For BaSrNb2O6 (P4/mmm), we want a lattice parameter c of 7.881 Å (within 0.010 Å) and ask which pressure gives it. Calculations with r2SCAN in GPAW 26.7.0 were used to find out. Our choice was restricted to the settings we could actually run, which were 0, 5, 10 and 20 GPa.

The first run, at 0 GPa, gives 8.128 Å. Since pressure usually shortens the lattice parameters and our value was too high, it made sense to try 5 GPa next. That run gave 8.058 Å. Following a straight line through the two latest points, the target should be at roughly 17.6 GPa. At 20 GPa, the closest setting available, we get 7.887 Å. This meets the target of 7.881 Å within the tolerance, which ends the search.